Ba2CrCuF8 (Fmmm): biaxial strain in the (100) plane for a specified mean nearest-neighbour distance

For Ba2CrCuF8 (Fmmm), the biaxial strain in the (100) plane giving a mean nearest-neighbour distance of 2.0704 Å, within 0.0007 Å, is located through PBE calculations in VASP. Calculations can be set up at -1.5, -0.75, 0, +0.75 and +1.5 % and at no other settings.

Starting at 0 % gives 2.0747 Å. The value is too high. Since stretching a crystal usually moves its atoms apart, the next run uses -0.75 %, which gives 2.0708 Å. With this result inside the tolerance, the search ends. It took two runs.